**What biaxial strain in the (110) plane gives LuS (rock salt) the wanted mean nearest-neighbour distance**

I want the biaxial strain in the (110) plane at which LuS (rock salt) has a mean nearest-neighbour distance of 2.6529 Å, to within 0.0040 Å. The runs are PBE+D3(BJ) calculations in Quantum ESPRESSO. My calculations are restricted to -3, -2, -1 and 0 %, so the answer has to come from those runs.

I start at -2 %, which gives 2.5977 Å. Stretching a crystal usually moves its atoms apart. With the current value too low, that points me to 0 %, and the run there gives 2.6507 Å. That is inside the tolerance, and I need no further runs.